Here we go through 11 films that contain platinum, calculating the net spin moment per atom of one at a time with WC in FLEUR, until one reaches 0.67 μB within 0.04 μB. We took the structures as relaxed with PBE and did not relax them again.

The table below lists the density of states near the Fermi level of each candidate, taken from earlier calculations.

```
candidate        crystal structure                     film  DOS within 0.2 eV of the Fermi level (states/eV per atom)
Fe2NiPt3(001)                 P2/m                   13.2 Å                                                       1.04
Co2Ni2PdPt(001)                  –  13 Å, Pd at the surface                                                       1.29
Ni2Pd3Pt5(101)                   –  11 Å, Ni at the surface                                                       1.96
Co2Ni2AuPt(001)                  –  13 Å, Au at the surface                                                       1.31
CoPt(101)                   P4/mmm                   13.1 Å                                                       1.21
CoNiPt(001)                      –  13 Å, Pt at the surface                                                       1.27
FeCo2Pt(110)                     –   8 Å, Pt at the surface                                                       1.05
NiPdPt2(110)                  Pmmm                    8.9 Å                                                       1.73
AlCo2Ni2Pt(001)                  –  13 Å, Al at the surface                                                       1.16
Co2PdPt(110)                  Pmmm                    6.5 Å                                                       1.21
MnPt3(111)              Cu3Au type                   11.3 Å                                                       0.93
```

The choice is guided by a trend seen in earlier results for films that contain platinum: a higher density of states near the Fermi level mostly means a smaller net spin moment per atom.

First we calculate CoPt(101) and obtain 1.15 μB. Since the value is too high, we move to NiPdPt2(110), which has a higher density of states near the Fermi level (1.73 states/eV per atom). The result is 0.39 μB. We need a higher value, so we choose Co2Ni2AuPt(001) with its lower density of states near the Fermi level of 1.31 states/eV per atom. It gives 0.89 μB. The search ends here without a match. Going by the results so far and the rule that guided the search, the crystal we want should have a density of states near the Fermi level between 1.31 states/eV per atom and 1.73 states/eV per atom, but none of the candidates we have not yet tried falls in that range. The closest result was that of Co2Ni2AuPt(001), at 0.89 μB.